# Searching crystals that contain nickel for a wanted density of states near the Fermi level

Which of these 9 crystals that contain nickel has a density of states near the Fermi level of 0.53 states/eV per atom, within 0.01 states/eV per atom? I answered this with optB88-vdW calculations in SIESTA, one candidate after another.

I list the mean nearest-neighbour distance of each candidate here, as known from earlier calculations.

| candidate | structure | mean nearest-neighbour distance (Å) |
|---|---|---|
| Al4Ni3Cu | P4/mmm | 2.5173 |
| NiRu | R-3m | 2.5929 |
| Ni3Sn2Bi2 | C2/m | 2.6842 |
| NiIrSi2 | Pmn2_1 | 2.3776 |
| AlNi | CsCl type | 2.5154 |
| Ti2NiCN2 | P3m1 | 2.0021 |
| Ni2SiGe | Pmn2_1 | 2.3352 |
| NiIr3Si3Ge | Pm | 2.4266 |
| In2Ni3Sn2 | C2/m | 2.6277 |

The choice is guided by earlier results for crystals that contain nickel, where a larger mean nearest-neighbour distance has mostly come with a higher density of states near the Fermi level. Starting with Al4Ni3Cu, I obtain a density of states near the Fermi level of 0.31 states/eV per atom. To bring the value up I go to a larger mean nearest-neighbour distance: In2Ni3Sn2 at 2.6277 Å gives 0.48 states/eV per atom. Going by a straight line through the last two results, the target lies near a mean nearest-neighbour distance of 2.6602 Å. The closest remaining candidate is Ni3Sn2Bi2, at 2.6842 Å, which gives 0.53 states/eV per atom. So this is the one, found after three runs.